**Choice of strain along [001] under uniaxial stress for a target volume per atom in SrTiO3 (cubic perovskite)**

We look for the strain along [001] under uniaxial stress at which SrTiO3 (cubic perovskite) has a volume per atom of 12.058 Å³, within 0.008 Å³. The runs use rigid-ion Morse in LAMMPS. Admissible settings: -3, -2, -1 and 0 %. No intermediate values can be computed.

A first calculation at 0 % returns 12.072 Å³. With the value too high, the next setting is chosen on the side indicated by physics: stretching a crystal usually gives it more volume. This gives −1 %, with the result 12.032 Å³. The search ends without a match. The neighbouring settings −1 % and 0 % give results on either side of 12.058 Å³, and both lie outside the tolerance. The nearer of the two is 0 % (12.072 Å³). Linear interpolation places the target at about −0.3 %.